At which biaxial strain in the (001) plane does the volume per atom of LaCN2Cl (P2_1/m) come to 15.656 Å³, within 0.020 Å³? This is determined from MACE-MPA-0 calculations carried out in MACE 0.3.16. The available runs are restricted to -3.6, -2.4, -1.2 and 0 %, and no intermediate settings can be computed.

The first run, at 0 %, gives 15.986 Å³.

The current value is too high. It is known that stretching a crystal usually gives it more volume. The search therefore moves to -2.4 %, which yields 15.662 Å³.

At -2.4 %, the value of 15.662 Å³ falls within the tolerance, which concludes the search after two runs.